**Selection of crystals of three elements by maximum zone-centre phonon frequency without LO shift**

The question was which of 10 crystals of three elements had a maximum zone-centre phonon frequency without LO shift of 457.43 cm⁻¹, within 20.00 cm⁻¹. It was answered by PBE calculations in VASP 6.6.1, one candidate after another. Before the search, the volume per atom of each candidate was already known from earlier calculations:

```
candidate  structure  volume per atom (Å³)
Li8PbO6          R-3                  9.53
Al2SeO2       I4/mmm                 12.65
YAl3N4          Cmmm                 10.13
Mg3Se2S         P3m1                 25.56
Ge2PbSe3       P-3m1                 25.02
NaScO2      I4_1/amd                 11.66
YNbO4          P-4m2                 11.72
NiPt3S4         Pmmm                 18.33
Cs3IBr2        P-6m2                 53.62
TaNbN         P4/nmm                 13.25
```

Among crystals of three elements, a larger volume per atom mostly went with a lower maximum zone-centre phonon frequency without LO shift in earlier results, and the search made use of this.

The first candidate was Cs3IBr2, with a maximum zone-centre phonon frequency without LO shift of 90.17 cm⁻¹.

Since the value was too low, Mg3Se2S was calculated next, as its volume per atom of 25.56 Å³ was smaller. The result was 349.81 cm⁻¹.

A straight line through the last two results put the target at a volume per atom of about 13.93 Å³. Of the crystals left, TaNbN came nearest (13.25 Å³), and it gave 554.38 cm⁻¹.

The straight line through the two latest results met the target at a volume per atom of about 19.08 Å³, and NiPt3S4, at 18.33 Å³, was the nearest candidate left. It gave 466.40 cm⁻¹.

This was the crystal that had been looked for, and the search ended after four runs.